# A search over crystals that contain tantalum for a set density

This example searches among 11 crystals that contain tantalum. The goal is a density of 9.114 g/cm³, within 0.400 g/cm³. Each run calculates one candidate with PBEsol in VASP.

The mean atomic mass of each candidate is already known. It is listed below.

\begin{tabular}{lr}
\hline
candidate & mean atomic mass (u) \\
\hline
TaAl2 (fluorite) & 78.30 \\
Ti2TaN3 (Cm) & 53.12 \\
Ta3Ni (Cu3Au type) & 150.39 \\
Ta4CoNi (P4/nmm) & 140.24 \\
Ta3CN2 (Ima2) & 97.15 \\
HfTaNiSi2 (I-4m2) & 94.86 \\
TaWCN (P31m) & 97.70 \\
TaNbAs2 (Pmm2) & 105.92 \\
ZrTa2N3 (P-6m2) & 82.52 \\
Ta3WC4 (Pm-3m) & 96.84 \\
TaMnAl10 (P312) & 42.14 \\
\hline
\end{tabular}

To choose, we look at earlier results for crystals that contain tantalum. There, a higher density mostly goes with a higher mean atomic mass.

Start with Ta3Ni. Its density is 15.598 g/cm³. Too high. We move to a lower mean atomic mass and choose HfTaNiSi2 (94.86 u). This gives 10.179 g/cm³. Draw a straight line through the last two points. It meets the target near a mean atomic mass of 83.95 u. The closest remaining candidate is ZrTa2N3 (82.52 u). The result is 12.330 g/cm³. The value for ZrTa2N3 went away from the target. The mean atomic mass is clearly not the only factor. The search continues. We are too high. A crystal with a lower mean atomic mass should help. Ti2TaN3 has 53.12 u and gives 8.883 g/cm³. With 8.883 g/cm³, Ti2TaN3 meets the target. The search is over after four runs.